Which of 10 crystals that contain lead has an elastic constant C13 of 47.9 GPa, within 4.0 GPa? The elastic constant C13 is calculated with LDA in the unnamed plane-wave code, one candidate at a time. Earlier calculations give the mean nearest-neighbour distance for each candidate, as listed below.

| candidate | structure | mean nearest-neighbour distance (Å) |
|---|---|---|
| Si2Pb3C | I-4m2 | 2.495 |
| MoPb2 | P6_222 | 2.929 |
| SrSn2PbO6 | P4/mmm | 2.177 |
| CaTi2PbO6 | P4/mmm | 2.067 |
| CaSn2PbO6 | P4/mmm | 2.161 |
| TiRuPb2O6 | P4/mmm | 2.090 |
| TaPbS2 | P6_3/mmc | 2.552 |
| Mn3Ge2Pb | P6/mmm | 2.472 |
| NbPbS2 | P6_3/mmc | 2.551 |
| Ag2GePbO4 | P-3m1 | 2.068 |

Previous results for crystals that contain lead suggest a link: a larger mean nearest-neighbour distance mostly comes with a lower elastic constant C13. The choice of candidates follows this.

CaTi2PbO6 is calculated first. The result is 121.2 GPa. That is too high, so the next candidate has a larger mean nearest-neighbour distance: TaPbS2, with 2.552 Å. It gives 27.7 GPa. The last two results, on a straight line, point to a mean nearest-neighbour distance of about 2.447 Å. Among those left, Mn3Ge2Pb is closest with 2.472 Å. Its result is 85.2 GPa. Joining the last two results by a straight line suggests a mean nearest-neighbour distance of about 2.524 Å. NbPbS2, at 2.551 Å, is the nearest remaining candidate and gives 29.6 GPa. By a linear estimate from the last two results, the target lies near a mean nearest-neighbour distance of 2.525 Å. The closest candidate left is Si2Pb3C (2.495 Å). It gives 47.6 GPa. This crystal meets the target, which ends the search after five runs.